Which of 10 crystals of four elements has a formation energy of −1.8031 eV/atom, within 0.0800 eV/atom? To answer this, r2SCAN+D3(BJ) calculations in the unnamed code were run for one candidate at a time. Earlier calculations had already given the volume per atom for every candidate. These values are shown in the table.

| candidate | volume per atom (Å³) |
|---|---|
| Bi3SbSe4S2 (Pm) | 27.61 |
| NbCuRhRu (P4mm) | 14.02 |
| Zr2SiGeO8 (I-4m2) | 11.30 |
| Zn2SiGeSb4 (I-4) | 27.49 |
| Zr2Hf3SeS9 (Cm) | 22.84 |
| BaCaW2S8 (I-4) | 26.00 |
| GeSn3Se2S6 (P1) | 27.34 |
| Hf2TiSe4S2 (C2/m) | 23.24 |
| TiReW2S8 (Pmm2) | 17.88 |
| TiCd2SiO6 (Fm-3m) | 10.05 |

Earlier results for crystals of four elements showed that those with a larger volume per atom mostly had a higher formation energy. This trend guided the choice of candidates.

1. The first candidate was BaCaW2S8, with a calculated formation energy of −1.2130 eV/atom.
2. Too high. A smaller volume per atom was sought, and Zr2Hf3SeS9, at 22.84 Å³, gave −1.8534 eV/atom.

This crystal met the target, so the search stopped here.